# Matching a set mean nearest-neighbour distance within a group of crystals that contain palladium

There are 14 crystals that contain palladium to choose from. We look for one with a mean nearest-neighbour distance of 2.50 Å, within 0.01 Å. The mean nearest-neighbour distance is calculated with PET-OMat-S in UPET, one candidate at a time. The mean atomic mass is already known for each candidate. The table lists it.

```
candidate,mean atomic mass (u)
FeCoNi3Pd3 (P4mm),76.3
NiPd3Si2Ge2 (Pm),72.4
MnCo2Ni4Pd (Pmm2),64.2
HfPdSi2 (Pmc2_1),85.3
CoPdPt2Si4 (Pm),83.5
Ni3Pd2IrSi3 (Amm2),73.9
GaNiCuPd (F-43m),74.6
CoPdSi (half-Heusler),64.5
ZrPdRuSi2 (I-4m2),71.0
Co2PdPt (Pmmm),104.8
MnFe2PdPt2 (P4/mmm),110.5
ZnAlPd6 (P4/mmm),91.4
Fe2Ni4PdIr (Pmmm),80.6
FeCoPd2 (P4/mmm),81.9
```

Among crystals that contain palladium, a higher mean atomic mass mostly goes with a larger mean nearest-neighbour distance. This is known from earlier results. It guides the choice of candidates.

We start with HfPdSi2. The result is 2.53 Å. We are above the target. Next is FeCoPd2, with a lower mean atomic mass of 81.9 u. Its result is 2.67 Å. The value for FeCoPd2 is further from the target than before. The mean atomic mass alone does not decide the outcome. We keep searching. We are above the target. Next is MnCo2Ni4Pd, with a lower mean atomic mass of 64.2 u. Its result is 2.51 Å. The target of 2.50 Å is met by MnCo2Ni4Pd, with 2.51 Å. In total we made three runs.